# Screening crystals of space group R3m for a set density

We search 11 crystals of space group R3m for a density of 7.85 g/cm³, allowing 0.10 g/cm³ either way. One candidate at a time, the density is calculated with PET-MAD-S 1.6 in UPET 0.3.1.

The mean atomic mass of the candidates is already available and is listed here.

| candidate | mean atomic mass (u) |
|---|---|
| GaInAsP | 72.6 |
| In5Sb4As | 113.6 |
| Pb5Te2Se2S | 148.1 |
| Al2GaIn2N5 | 42.3 |
| ZrTiCS | 45.8 |
| Si5GeC2 | 29.6 |
| MgZn4S5 | 44.6 |
| GaB4Sb2N3 | 39.9 |
| Al5As3P2 | 42.2 |
| AlBSb2 | 70.3 |
| ZrMoSiC | 56.8 |

Among crystals of space group R3m, a higher mean atomic mass usually goes with a higher density, according to earlier results. This helps us decide which candidate to try next.

Starting with ZrMoSiC, we find a density of 6.53 g/cm³.

The result is below the target. We therefore move to a higher mean atomic mass and try GaInAsP (72.6 u), which gives 4.96 g/cm³.

With GaInAsP we ended up further from the target, contrary to the rule of thumb. Clearly mean atomic mass does not decide everything, and we continue. We are too low, which points to a crystal with a higher mean atomic mass. With 148.1 u, Pb5Te2Se2S fits, and it gives 7.89 g/cm³.

So this crystal is the one we were searching for, and we can stop here.